Here we search for the share of Se replaced by Te that gives HfTaSe2S2 (single layer) a mean nearest-neighbour distance of 2.5768 Å, within 0.0030 Å, using PBE in GPAW. The choice is limited to 0, 25, 50, 75 and 100 %, the only settings at which runs can be made.

The search begins at 25 %, which gives 2.5591 Å. The result lies below the target. A second run at 50 % shows which way to go: it gives 2.5765 Å. The result is within the tolerance, so no more runs are needed. The search took two runs.